Which of 11 crystals of space group R3m that contain phosphorus has a band gap of 0.75 eV, within 0.06 eV? The candidates were calculated one at a time with HSE03 in VASP to answer this. Each structure entered these calculations after a prior relaxation with r2SCAN. The candidates are listed below together with their mean atomic mass, known in advance.

| candidate | mean atomic mass (u) |
|---|---|
| AlGaIn2P4 | 56 |
| AlInAsP | 62 |
| B5Sb2P3 | 39 |
| AlGaAsP | 51 |
| AlTlAsP | 84 |
| GaIn4AsP4 | 73 |
| Al7As6P | 48 |
| Ga5Sb2P3 | 69 |
| Al5Sb2P3 | 47 |
| In7As6P | 92 |
| Al4GaAsP4 | 38 |

Earlier results for crystals of space group R3m that contain phosphorus show that those with a higher mean atomic mass mostly have a smaller band gap, and this guided the choice of candidates.

The first calculation, for AlGaAsP, gives a band gap of 1.93 eV.

The value is too high, which points to a crystal with a higher mean atomic mass, and AlTlAsP, whose mean atomic mass is 84 u, yields 0.67 eV.

To raise the value, the search moves to a lower mean atomic mass and takes GaIn4AsP4 (73 u), which gives 0.72 eV.

The value is close enough to 0.75 eV to identify this crystal as the one sought, after three runs.